Searching crystals of four elements for a target band gap

Can one of 11 crystals of four elements reach a band gap of 2.855 eV? A match within 0.100 eV counts. We test candidates one after another with PBEsol, run in Quantum ESPRESSO.

Earlier calculations supply one number per candidate: its formation energy. The table gives these numbers.

| candidate | structure | formation energy (eV/atom) |
|---|---|---|
| ScAl2InN4 | P2/m | -1.08 |
| Cs2PdPt2S4 | C2/m | -0.80 |
| BaSrZnAs2 | P3m1 | -0.81 |
| In4AgAuSn4 | C2 | -0.07 |
| AlCuHg2Se4 | I-4 | -0.40 |
| BaCaHf2O6 | Amm2 | -3.43 |
| Al2In4As5P | Cm | -0.27 |
| CaTi2PbO6 | R3m | -2.80 |
| K4Li4TeS3 | I4mm | -1.19 |
| BaNi4Si2Pb | P-6m2 | -0.30 |
| BaSrLi2Br6 | P4/mmm | -1.95 |

A rule of thumb guides the next pick. In earlier results for crystals of four elements, those with a higher formation energy mostly have a smaller band gap. The first candidate is Cs2PdPt2S4. Its band gap comes out at 1.159 eV. The result is below the target. We turn to a crystal with a lower formation energy: BaSrLi2Br6, at -1.95 eV/atom. Its result is 3.188 eV. To bring the value down, we need a higher formation energy. K4Li4TeS3 has -1.19 eV/atom and gives 2.822 eV. That matches the target of 2.855 eV. The search ends here, after three runs.